# Finding the share of Se replaced by S that gives Na6ZnSe4 (P6_3mc) the wanted mean nearest-neighbour distance

Our question is this: which share of Se replaced by S brings the mean nearest-neighbour distance of Na6ZnSe4 (P6_3mc) to 2.6465 Å, to within 0.0060 Å? To find out, we run calculations with r2SCAN in VASP. For this question, the runs are limited to 0, 25, 50, 87.5 and 100 %. Other settings cannot be computed here.

We start at 0 % and get 2.6950 Å. Here is what we know so far: the first run used the end of the range, and its value is too high. The remaining settings all lie on one side of it. Trying 50 % next, we get 2.6256 Å.

A straight line through the last two runs reaches the target at about 35 %. The nearest setting available is 25 %, and it gives 2.6484 Å. This falls within the tolerance, so the search is finished.